Which of 9 crystals that contain zirconium has a Fermi velocity of 4.0 ×10⁵ m/s, within 0.2 ×10⁵ m/s? We calculate the Fermi velocity one candidate at a time with revTPSS in VASP 6.6.1. The geometries come from an earlier relaxation with PBEsol. The following table gives the known mean atomic mass of each candidate.

| candidate | mean atomic mass (u) |
|---|---|
| ZrCrCN (P4/mmm) | 42.31 |
| Zr2CO (R-3m) | 52.61 |
| CeZr (R-3m) | 115.67 |
| ZrCd2 (I4/mmm) | 105.35 |
| ZrSe2 (fluorite) | 83.06 |
| Zr2CN (R-3m) | 52.12 |
| BaZrPI (R3m) | 96.61 |
| ZrTaCN (R3m) | 74.55 |
| ZrWN2 (P-3m1) | 75.77 |

In earlier results for crystals that contain zirconium, the ones whose mean atomic mass is higher mostly have a Fermi velocity that is lower, so the mean atomic mass is a useful guide here. We start with BaZrPI, which gives a Fermi velocity of 2.2 ×10⁵ m/s. Too low a value calls for a lower mean atomic mass. The candidate ZrWN2, with 75.77 u, is calculated next and gives 4.0 ×10⁵ m/s. That fits the target of 4.0 ×10⁵ m/s, so this crystal is the answer.